## Finding the biaxial strain in the (110) plane that gives GaAs (zinc blende) the wanted band gap

Using TASK in GPAW, we look for the biaxial strain in the (110) plane at which the band gap of GaAs (zinc blende) equals 1.21 eV to within 0.03 eV. Keep in mind that the geometries come from a PBEsol relaxation carried out beforehand. Keep in mind that calculations are available only at -1, 0, +1 and +2 %, so the answer has to be one of these settings.

A first run at 0 % gives 1.63 eV. This is too high, and one run does not tell us which way to go. A second run at +2 % gives 1.19 eV. The run at +2 % gives 1.19 eV and meets the target of 1.21 eV, after two runs.